Searching among crystals of space group P-6m2 for a chosen mean nearest-neighbour distance

Here, 13 crystals of space group P-6m2 are candidates for a mean nearest-neighbour distance of 2.2103 Å, with a tolerance of 0.0300 Å. Their mean nearest-neighbour distances are calculated singly with LAK, run in VASP 6.6.1, until one fits.

The table below gives the known mean atomic mass of every candidate.

| candidate | mean atomic mass (u) |
|---|---|
| In3Pd8Sn | 110 |
| Ti4AlGeC2 | 39 |
| CsZnAs | 91 |
| Na2AlBC2 | 18 |
| ZrTiN2 | 42 |
| Ti4AlPbC2 | 56 |
| V3MoN4 | 38 |
| Ni3Si2 | 46 |
| In3Pd8Bi | 117 |
| ZrHfN2 | 74 |
| InAlN2 | 42 |
| Zr5C2N3 | 52 |
| ZrMoN2 | 54 |

Previous results for crystals of space group P-6m2 reveal that the mean atomic mass and the mean nearest-neighbour distance tend to rise together, those with a higher mean atomic mass mostly having a larger mean nearest-neighbour distance. This helps to narrow the search.

Calculated first, In3Pd8Bi has a mean nearest-neighbour distance of 2.7637 Å. The result exceeds the target, and the search turns to a lower mean atomic mass. The choice is ZrMoN2, at 54 u, which yields 2.2116 Å. This crystal is therefore the one sought, and the search ends here.